Search among crystals of the Cu3Au type for a crystal with a set minimum optical phonon frequency

The question addressed is which of 14 crystals of the Cu3Au type has a minimum optical phonon frequency of 121.61 cm⁻¹, within 3.00 cm⁻¹. The minimum optical phonon frequency is calculated one candidate at a time with MACE-MPA-0 in MACE. Earlier calculations provide the mean nearest-neighbour distance of every candidate, as shown below.

| candidate | mean nearest-neighbour distance (Å) |
|---|---|
| TaIr3 | 2.78 |
| TaCo3 | 2.58 |
| NbRh3 | 2.77 |
| Ag3Sn | 3.03 |
| Cs3Sr | 5.14 |
| TaPt3 | 2.82 |
| Pd3Sn | 2.87 |
| FeCo3 | 2.52 |
| GaNi3 | 2.53 |
| Ti3Sn | 2.94 |
| Ni3Ge | 2.53 |
| LiPt3 | 2.73 |
| YPt3 | 2.93 |
| TaRh3 | 2.76 |

Among crystals of the Cu3Au type, a larger mean nearest-neighbour distance has mostly been found together with a lower minimum optical phonon frequency in earlier results. The choice of the next candidate is guided by this.

1. A first calculation was made for TaPt3, giving 85.89 cm⁻¹.
2. To bring the result up, a candidate with a smaller mean nearest-neighbour distance is needed. The next calculation is for FeCo3, with a mean nearest-neighbour distance of 2.52 Å, and gives 138.04 cm⁻¹.
3. A linear estimate from the last two results places the target near a mean nearest-neighbour distance of 2.61 Å. The closest remaining candidate is TaCo3, at 2.58 Å, for which 140.71 cm⁻¹ was obtained.
4. With TaCo3, the result moved in the wrong direction, contrary to the rule of thumb. The mean nearest-neighbour distance alone is evidently not decisive, and the search was carried on. Since the result was too high, NbRh3 was chosen next for its larger mean nearest-neighbour distance of 2.77 Å. A value of 122.77 cm⁻¹ was obtained.

This crystal is therefore taken to be the one sought, and the search is concluded after four runs.